Finding the strain along [11-20] under uniaxial stress that gives Cs2YAsSe (P-6m2) a desired volume per atom

To find out which strain along [11-20] under uniaxial stress gives Cs2YAsSe (P-6m2) a volume per atom of 42.612 Å³, within 0.005 Å³, we carry out a series of PBEsol calculations in VASP 6.6.1. Calculations are available only at the following settings: 0, +0.8, +1.6 and +2.4 %.

The search opens with a run at 0 %, which gives 42.623 Å³. Starting at the limit of the range, the first run gave too high a value. The remaining settings all lie on one side of it. Of these, +0.8 % comes next. Its run gives 42.610 Å³. The result lies within the tolerance of the target value, so no further runs are needed.